This entry seeks a crystal with a change in volume per atom of −5.9 %, within 0.3 %, among 16 point defects in crystals that contain selenium. Each candidate is calculated in turn with r2SCAN+D3(BJ), using GPAW 26.7.0. The following table gives, for each candidate, the distance to the site's neighbours as found in earlier calculations.

| candidate | crystal structure | defect | mean distance to neighbours (Å) |
|---|---|---|---|
| TiMoTe2Se2 | P3m1 | Bi-doped, cell of 24 atoms | 2.8889 |
| Ga2InSe3 | P3m1 | I-doped, cell of 36 atoms | 2.8192 |
| WMoTeSe3 | P-3m1 | 25% In | 2.8607 |
| Mo2TeSe2S | P3m1 | P-doped, cell of 36 atoms | 2.4356 |
| Ga2SeS | P-6m2 | Cl-doped, cell of 32 atoms | 2.6336 |
| Ga2TeSe | R3m | 25% Bi, −1.2% biaxial strain in the (0001) plane | 2.7278 |
| W3MoSeS7 | P3m1 | 4.76% Sb | 2.7462 |
| MoSe2 | P6_3/mmc | Re-doped, cell of 24 atoms | 2.5026 |
| GeSnSe3S | P3m1 | Bi-doped, cell of 24 atoms | 2.8512 |
| NbW3SeS7 | P3m1 | 14.3% Sb | 2.8896 |
| WTeSe | P6_3mc | As-doped, cell of 24 atoms | 2.5180 |
| PtSnSe3S | Pm | 25% Al | 2.5358 |
| PtSe2 | CdI2 type | 16.7% P | 2.3799 |
| ZrSnSe4 | P-3m1 | Ti-doped, cell of 24 atoms | 2.6033 |
| ZrTiSeS3 | P3m1 | I-doped, cell of 24 atoms | 2.8447 |
| Mo2TeSe3 | P3m1 | 12.5% Ta | 2.5650 |

For point defects in crystals that contain selenium, earlier calculations indicate that the change in volume per atom is mostly larger where the distance to the site's neighbours is larger. The selection of candidates follows this trend.

The first candidate is I-doped ZrTiSeS3, with a change in volume per atom of 2.4 %. The result exceeds the target. The next candidate is therefore PtSe2 with 16.7% P, whose distance to the site's neighbours is smaller at 2.3799 Å, and it yields −5.8 %. With the target of −5.9 % met within the tolerance, the search ends here, after two runs, with this crystal.